This section concerns the biaxial strain in the (001) plane needed for the density of TbNi4Si (Cmmm) to reach 8.65 g/cm³, within a tolerance of 0.01 g/cm³. I ran PET-OMat-S calculations in UPET at successive settings. Calculations can be carried out only at the following settings: -1, -0.5, 0, +0.5 and +1 %.

I started the search at 0 %, which gave 8.59 g/cm³.

Given that stretching a crystal usually lowers its density, and that the value so far was too low, the appropriate next setting was -0.5 %. At this setting I found 8.65 g/cm³. The result agrees with the target within the tolerance, and the search was complete after two runs.